**Biaxial strain in the (001) plane as a control on the mean nearest-neighbour distance of ZrTaNb2N4 (Pmm2)**

To determine the biaxial strain in the (001) plane that gives ZrTaNb2N4 (Pmm2) a mean nearest-neighbour distance of 2.216 Å (within 0.002 Å), I performed calculations with PET-MAD-S 1.6 in UPET 0.3.1. Calculations are available only at the following settings: -3, -2, -1 and 0 %.

I started the search at -3 %, where the value comes out as 2.175 Å. It is known that stretching a crystal usually moves its atoms apart. With the current value too low, this points me towards -2 %, where the result is 2.189 Å. From the last two runs, a linear estimate puts the target at roughly -0.1 %. At 0 %, the nearest available setting, the result is 2.215 Å. This meets the target of 2.216 Å within the tolerance, which concludes the search.

Every run mentioned above is listed in the next table, in the sequence in which I carried them out.

| strain (%) | mean nearest-neighbour distance (Å) |
|---|---|
| -3 | 2.175 |
| -2 | 2.189 |
| 0 | 2.215 |